The aim of this search is to find the thickness of a film with (110) faces at which the density of states near the Fermi level of MnCo (CsCl type) reaches 0.889 states/eV per atom, within 0.006 states/eV per atom. Each setting is checked by a calculation with r2SCAN in VASP. Before these calculations, the crystal structures had been relaxed with a different method, PBEsol. Runs are possible only at the following settings: 4, 6, 7.9 and 9.9 Å.

The first run, at 9.9 Å, gives 0.874 states/eV per atom.

With the starting setting at the edge of what is available and its result below the target, the search can only proceed in one direction. It moves to 6 Å, where the calculation returns 0.907 states/eV per atom.

The results at 6 Å and 9.9 Å lie on opposite sides of the target. The run at 7.9 Å, placed between them, returns 0.892 states/eV per atom.

The value is close enough to the target, and the workflow ends the search at this point.